Mean nearest-neighbour distance of BiSb3Te2Se4 (Pm) as a function of biaxial strain in the (001) plane

The aim was to find the biaxial strain in the (001) plane that brings the mean nearest-neighbour distance of BiSb3Te2Se4 (Pm) to 2.872 Å, within 0.001 Å. I calculated it with PBE+D3(BJ) in CP2K 2026.2. My runs can be set up at 0, +0.8, +1.6 and +2.4 % and nowhere else.

A first calculation at +2.4 % gives 2.880 Å.

The current value is too high. From physics, stretching a crystal usually moves its atoms apart. The next setting is therefore +0.8 %, and there the value is 2.872 Å.

The result meets the target of 2.872 Å within the tolerance, so the search ends after two runs.